To find a crystal with a substitution energy of 2.77 eV within 0.10 eV among 14 aluminium-doped crystals that contain boron, candidates are calculated one after another with PBEsol in the unnamed code. Earlier calculations provide the distance to the site's neighbours of all candidates, as summarized below.

\begin{tabular}{lrrr}
\hline
candidate & crystal structure & defect & mean distance to neighbours (Å) \\
\hline
Ru2B3 & P6\_3/mmc & Al-doped, cell of 40 atoms & 2.32 \\
YB6 & Pm-3m & Al-doped, cell of 28 atoms & 2.02 \\
HfB2 & P6/mmm & Al-doped, cell of 54 atoms & 1.99 \\
NbB & Cmcm & Al-doped, cell of 28 atoms & 2.10 \\
Co2B & I4/mcm & Al-doped, cell of 24 atoms & 2.25 \\
YB4 & P4/mbm & Al-doped, cell of 40 atoms & 1.95 \\
Fe2B & I4/mcm & Al-doped, cell of 24 atoms & 2.26 \\
WB3 & R-3m & Al-doped, cell of 32 atoms & 1.98 \\
BaGeB2O6 & R-3 & Al-doped, cell of 70 atoms & 1.89 \\
VB2 & P6/mmm & Al-doped, cell of 24 atoms & 1.93 \\
Fe5SiB2 & I4/mcm & Al-doped, cell of 32 atoms & 2.41 \\
ZrB2 & P6/mmm & Al-doped, cell of 24 atoms & 2.01 \\
W2B & I4/mcm & Al-doped, cell of 24 atoms & 2.46 \\
MnB2 & P6/mmm & Al-doped, cell of 24 atoms & 1.99 \\
\hline
\end{tabular}

Earlier results for aluminium-doped crystals that contain boron show that those with a larger distance to the site's neighbours mostly have a lower substitution energy, and this guides the choice of candidates.

The first candidate is Al-doped Fe2B, with a substitution energy of 2.35 eV. A value that is too low calls for a smaller distance to the site's neighbours, so Al-doped Co2B, whose distance to the site's neighbours is 2.25 Å, is calculated next, giving 1.80 eV. With Al-doped Co2B, the result moved the wrong way, a sign that the distance to the site's neighbours does not determine everything. The search proceeds nonetheless. The next candidate, Al-doped NbB, has a smaller distance to the site's neighbours of 2.10 Å, chosen because the last result was too low. Its result is 2.77 eV. After three runs, Al-doped NbB gives 2.77 eV and meets the target.